Step by step: choosing the share of S replaced by Se for a wanted band gap in Mg2TeS (P-6m2)

Using HSE06+D3(BJ) in VASP, we will search for the share of S replaced by Se at which the band gap of Mg2TeS (P-6m2) comes to 1.776 eV, allowing a deviation of 0.005 eV. These calculations start from structures that had already been relaxed with PBE. In this tutorial, the only settings we can run are 0, 33.3, 66.7 and 100 %.

To begin, a run at 66.7 % yields 1.851 eV. That is too high. With only one run, we do not yet know which way to go, so a second run is made at 33.3 %. It gives 1.814 eV. That moved toward the target but fell short. The next run is at 0 %, further along, and gives 1.777 eV. We are now within the tolerance, which ends the search after three runs.